The shear modulus of 11 crystals of space group I4/mmm that contain carbon is computed candidate by candidate at the PBEsol level in the unnamed code until a value of 424.61 GPa within 2.00 GPa is obtained. Earlier calculations provide the volume per atom of every candidate, and these values are collected below.

```
candidate,volume per atom (Å³)
Ti3C2N,9.680
ZrV2C3,10.174
Ti4CN3,9.433
Hf2TiC3,11.523
HfTa3C4,11.204
Ti3MoC4,9.887
Nb2VCN2,10.114
Sc2AlC2,13.424
Zr3C2N,12.425
C,5.928
Hf3C2N,11.966
```

Earlier results for crystals of space group I4/mmm that contain carbon show that a larger volume per atom mostly goes with a lower shear modulus, and this trend is used to guide the choice of candidates.

A value of 207.64 GPa is obtained for Ti3C2N, the first candidate.

As the result is too low, C is calculated next, its volume per atom of 5.928 Å³ being smaller. It yields 423.49 GPa.

C meets the target of 424.61 GPa with 423.49 GPa, after two runs.